Here 13 crystals that contain antimony are screened for a linear thermal expansion coefficient at 300 K of 13 ×10⁻⁶/K, with a tolerance of 1 ×10⁻⁶/K, by calculating one candidate after the other with PBEsol in VASP.

The candidates and their formation energies, as obtained in earlier calculations, are as follows:

| candidate | structure | formation energy (eV/atom) |
|---|---|---|
| Al3SbAsP | Cm | -0.3421 |
| Mg4Ag4BiSb3 | P-43m | -0.2267 |
| La4BiSb3 | Pm-3m | -1.2027 |
| Ga4SbAs2P | P-42m | -0.2495 |
| In2SbP | P3m1 | -0.0740 |
| Ga2SbAs | R3m | -0.1837 |
| B3SbAs2 | I-4m2 | 0.1587 |
| B6Sb5As | Cm | 0.3249 |
| LaAgSb2 | P4/nmm | -0.7774 |
| ZnSnSb2 | I-42d | -0.0175 |
| TaNb3Ru4Sb4 | P-43m | -0.4021 |
| Ga3InSb4 | P-43m | -0.0966 |
| BaCd2Sb2 | P-3m1 | -0.5284 |

For crystals that contain antimony, earlier results show that the linear thermal expansion coefficient at 300 K is mostly smaller where the formation energy is higher, so the search follows that trend. For the first candidate, Ga4SbAs2P, the calculated linear thermal expansion coefficient at 300 K is 6 ×10⁻⁶/K. As the result lies below the target, the search continues with LaAgSb2, where the formation energy is lower at -0.7774 eV/atom, and obtains 14 ×10⁻⁶/K. This is the crystal we were looking for, so the search stops here.